For TiWCN (P3m1), which thickness of a film with (11-20) faces brings the mean nearest-neighbour distance to 2.0474 Å, give or take 0.0020 Å? We find out by running PET-MAD-S 1.6 in UPET. Calculations can be done at 4.3, 5.7, 7.2 and 8.6 Å and at no other settings.

At 4.3 Å, the first result is 2.0374 Å. We started at the edge of the range and landed too low. From here the search can only go one way, so we try 5.7 Å. This gives 2.0465 Å. This is within the tolerance, and no further runs are needed.